# A target formation energy among crystals of four elements

We seek, among 15 crystals of four elements, a crystal whose formation energy is −1.7609 eV/atom, to within 0.0900 eV/atom. Candidates are calculated one after another with LDA in VASP 6.6.1. The following table gives the volume per atom of the candidates. The values come from earlier calculations.

| candidate | structure | volume per atom (Å³) |
|---|---|---|
| BaCaSn2O6 | Pm | 13.363 |
| ReWMoO9 | P3m1 | 13.391 |
| LiGaAuPt | F-43m | 14.580 |
| Ga3In2AuSb6 | P3m1 | 29.705 |
| Li2AgAuSn2 | P-6m2 | 18.446 |
| TiSnSeO2 | Pmm2 | 16.062 |
| CdSnTeS | P4/mmm | 25.022 |
| MgZn3Pb2Se6 | P31m | 26.532 |
| TaAlCoIr | P4mm | 13.294 |
| TaMoSe2S2 | P-6m2 | 18.853 |
| Mg2Zn3CdO6 | Cm | 12.100 |
| WMoTe2Se2 | P-6m2 | 21.730 |
| SiGeN2O | P2_1 | 12.695 |
| ZrNbPb2O6 | P4/mmm | 13.423 |
| Sc2HfGeO7 | Cm | 13.014 |

In earlier results for crystals of four elements, the volume per atom and the formation energy mostly rise together, so a larger volume per atom points to a higher formation energy. This rule informs the choice.

For WMoTe2Se2, the first candidate, the calculation yields −0.4152 eV/atom. Too high a result points to a crystal with a smaller volume per atom. The choice is ZrNbPb2O6, with 13.423 Å³. It yields −2.5624 eV/atom. The last two results define a straight line. It reaches the target at a volume per atom of roughly 16.524 Å³, so TiSnSeO2, at 16.062 Å³, is next. Its value is −1.8210 eV/atom. The result falls within the tolerance around the target. This crystal is therefore the one looked for, found after three runs.